Calculations with LDA in PySCF 2.15.1, done for one candidate at a time, are used to find which of 9 crystals of space group P3m1 has a density of states near the Fermi level of 0.574 states/eV per atom, within 0.020 states/eV per atom. Geometries come from an earlier relaxation with rev-vdW-DF2. Known values of mean atomic mass for all candidates:

| candidate | mean atomic mass (u) |
|---|---|
| PtGeSb2Te5 | 127.7 |
| GeSn4C3 | 72.9 |
| ZrGe2PbTe5 | 120.2 |
| Re2TeSe2S | 115.0 |
| Hf2TeSe2S | 112.4 |
| Ge2SnC3 | 50.0 |
| GaInGe2Te5 | 107.5 |
| GePbTeC | 104.9 |
| Si4GeC3 | 27.6 |

Among crystals of space group P3m1, a higher mean atomic mass has mostly gone with a higher density of states near the Fermi level in earlier results, and the search uses this as a guide.

1. The first candidate is Re2TeSe2S, with a density of states near the Fermi level of 0.820 states/eV per atom.
2. For GeSn4C3, chosen for its lower mean atomic mass of 72.9 u after a result that was too high, the calculation gives 0.211 states/eV per atom.
3. Linear estimate from the last two results: a mean atomic mass of about 98.0 u. Nearest among those left is GePbTeC with 104.9 u. Its result is 0.230 states/eV per atom.
4. The next candidate, Hf2TeSe2S, has a higher mean atomic mass (112.4 u), as the last result was too low. It gives 0.372 states/eV per atom.

After four runs, the search ends without a match. The results and the guiding rule place the mean atomic mass of the wanted crystal between 112.4 u and 115.0 u, but no candidate not yet tried lies in that interval. Closest result: Hf2TeSe2S, with 0.372 states/eV per atom.